For In8P3N5 (P3m1), the biaxial strain in the (0001) plane giving a volume per atom of 19.770 Å³ within 0.070 Å³ is located by calculations with PBE in Quantum ESPRESSO 7.5. Runs can be performed at -3, -1.5, 0, +1.5 and +3 %, and at no other setting.

The search starts at −3 %, with a result of 18.687 Å³.

It is known that stretching a crystal usually gives it more volume. As the value was too low, the search moved to 0 %, and the result was 19.444 Å³.

A linear estimate based on the last two runs points to about +1.3 %, and the nearest available setting, +1.5 %, yields 19.805 Å³.

This is within the tolerance, and the search was stopped after three runs.

The runs described above are given in the table below in chronological order.

```
strain (%),volume per atom (Å³)
-3,18.687
0,19.444
1.5,19.805
```